### Search over pressure for a chosen minimum direct gap of ZrSi2GeO8 (P3)

I want the pressure that brings the minimum direct gap of ZrSi2GeO8 (P3) to 7.403 eV, within 0.004 eV, and I find it through PBE0@PBE calculations in GPAW. The crystal structures used here had been relaxed beforehand with r2SCAN. In this workflow I am limited to the settings 0, 2, 4 and 8 GPa.

At 0 GPa, the first calculation yields 7.287 eV.

Run one was made at the extreme setting and fell short of the target. With the remaining settings all on one side, 2 GPa came next. Its result was 7.374 eV.

The last step went the right way but not far enough, so I run further on at 8 GPa. It gives 7.414 eV.

The target lies between the results at 2 GPa and 8 GPa, so I run at 4 GPa, which lies between them. It gives 7.405 eV.

This result is close enough to the target of 7.403 eV, and I end the search after four runs.

Between the runs, the value would pass exactly 7.403 eV near 3.87 GPa.